Screening crystals of space group P6_3mc for a wanted longitudinal speed of sound

The question is which of 10 crystals of space group P6_3mc reaches a longitudinal speed of sound of 7.1 km/s, to within 0.2 km/s. Each candidate is calculated in turn using PET-OMat-S in UPET 0.3.1.

The following table gives the known mean atomic mass of each candidate.

```
candidate  mean atomic mass (u)
NbGaC2                    46.66
ZrSiC2                    35.83
AlGaInP3                  50.74
AlGaInAs3                 72.72
SiC                       20.05
ZnHgSe2                  105.98
AlGaInSb3                 96.13
TaAlMoC                   78.97
AlGaInN3                  42.26
Cs6ZnSe4                 107.16
```

Earlier results for crystals of space group P6_3mc show that those with a higher mean atomic mass mostly have a lower longitudinal speed of sound. This was used to guide the choice of the next candidate. We start with AlGaInSb3, which gives a longitudinal speed of sound of 3.8 km/s. The result is below the target, so we choose a crystal with a lower mean atomic mass, namely AlGaInP3 (50.74 u). It gives 5.8 km/s. A straight line through the last two results puts the target at a mean atomic mass of about 21.24 u. Of the remaining candidates, SiC comes nearest (20.05 u), and it gives 12.0 km/s. A straight line through the last two results suggests a mean atomic mass near 44.31 u. Of those remaining, AlGaInN3 (42.26 u) is closest, and it gives 7.0 km/s. The result matches the target of 7.1 km/s within the tolerance, so this crystal is the one sought.